# Crystals of space group R-3m with a chosen Fermi velocity

Search among 10 crystals of space group R-3m for a Fermi velocity of 4.34 ×10⁵ m/s, within 0.08 ×10⁵ m/s. Each Fermi velocity is calculated separately, with vdW-DF-C09 in SIESTA 5.4.2. Each candidate has a known mean nearest-neighbour distance from earlier work. The values are these:

| candidate | mean nearest-neighbour distance (Å) |
|---|---|
| NbAgP2 | 2.605 |
| MoS2 | 2.425 |
| VAgP2 | 2.506 |
| InSb | 3.043 |
| FePt | 2.666 |
| MgZnTe2 | 2.883 |
| CaSi2 | 2.639 |
| TaAgP2 | 2.598 |
| ScCl | 2.566 |
| MoCl | 2.465 |

Earlier results for crystals of space group R-3m show a trend. Those with a larger mean nearest-neighbour distance mostly have a higher Fermi velocity. This guides the choice.

The search begins with TaAgP2, whose Fermi velocity is 4.05 ×10⁵ m/s. Since the result is too low, the next candidate has a larger mean nearest-neighbour distance. This is CaSi2, with 2.639 Å. Its result: 4.16 ×10⁵ m/s. A straight line through the last two results puts the target at a mean nearest-neighbour distance of about 2.706 Å. Of the candidates left, FePt comes nearest, at 2.666 Å. It gives 4.29 ×10⁵ m/s. FePt reaches the target with 4.29 ×10⁵ m/s.